The aim of this part is to find the pressure at which the lattice parameter a of W2Mo3 (R-3m) reaches 2.986 Å, to within 0.002 Å, using rSCAN calculations in VASP. Only the settings 0, 2.5, 5 and 10 GPa were available for the runs.

At 0 GPa, the first calculation gives 2.998 Å. Physics gives a clear hint here: pressure usually shortens the lattice parameters. With the value too high, the next setting to try was 2.5 GPa, and it produced 2.987 Å. This value is sufficiently close to the target, and so no further runs were needed.